At which biaxial strain in the (010) plane does ScAlGa4In2Se12 (P1) have a minimum direct gap of 2.17 eV, within 0.01 eV? Calculations with PBEsol0 in the unnamed code provide the answer. Before these calculations, the structures were relaxed with a different method, PBEsol. Runs exist for -1.5, -0.75, 0, +0.75 and +1.5 % and for no other settings, so the question has to be answered on this grid.

The search begins at -0.75 %, where the value is 2.13 eV.

This value lies below the target. One run alone does not tell us in which direction to go, so we try -1.5 % next and obtain 2.17 eV. This agrees with the target within the tolerance, which concludes the search.